**Search for a prescribed volume per atom among crystals of space group I-4m2**

The target is a volume per atom of 24.795 Å³ within 0.700 Å³. Candidates are 12 crystals of space group I-4m2, calculated successively with LDA in SIESTA.

Already known for all candidates is the mean atomic mass, shown below.

```json
[
  {"candidate": "ZrHfO4", "mean atomic mass (u)": 55.62},
  {"candidate": "Sn2CO2", "mean atomic mass (u)": 56.29},
  {"candidate": "In2AuBiSe2", "mean atomic mass (u)": 132.26},
  {"candidate": "GeBi2Te2Se2", "mean atomic mass (u)": 129.10},
  {"candidate": "Ge2Sn3C", "mean atomic mass (u)": 85.57},
  {"candidate": "Zn5SeS4", "mean atomic mass (u)": 53.41},
  {"candidate": "Al3AsN2", "mean atomic mass (u)": 30.65},
  {"candidate": "Ti2AlPd3Cl2", "mean atomic mass (u)": 64.11},
  {"candidate": "YSc2InN4", "mean atomic mass (u)": 43.71},
  {"candidate": "V3W2C5", "mean atomic mass (u)": 58.06},
  {"candidate": "LiZnAgS2", "mean atomic mass (u)": 48.86},
  {"candidate": "RbHg2AsSe", "mean atomic mass (u)": 128.11}
]
```

Guided by earlier results, in which crystals of space group I-4m2 with a higher mean atomic mass mostly show a larger volume per atom, the search proceeds accordingly. Al3AsN2 is tried first, with a volume per atom of 13.430 Å³. The result falls short of the target. Next is Ge2Sn3C, with a higher mean atomic mass of 85.57 u, which yields 23.728 Å³. Too low. A higher mean atomic mass is needed, so RbHg2AsSe (mean atomic mass 128.11 u) is calculated, giving 32.068 Å³. The search ends without a match. The results so far and the guiding rule place the wanted mean atomic mass between 85.57 u and 128.11 u, but no untried candidate falls in this interval. The closest result is that of Ge2Sn3C, at 23.728 Å³.